Adjustment of pressure to reach a target shortest interatomic distance in CuCrO2 (R-3m)

Calculations with PBE in the unnamed code are used to find the pressure at which the shortest interatomic distance of CuCrO2 (R-3m) comes to 1.861 Å, to within 0.001 Å. Calculations are available only at -2, -1, 0, 0.3, 0.7, 1.5, 3, 5 and 7.5 GPa.

Initially, a run is made at 0 GPa. It returns 1.856 Å.

Because pressure usually brings the atoms closer together, a value that is too low points to -2 GPa as the next setting. This run gives 1.861 Å. With this result inside the tolerance, the search is complete after two runs.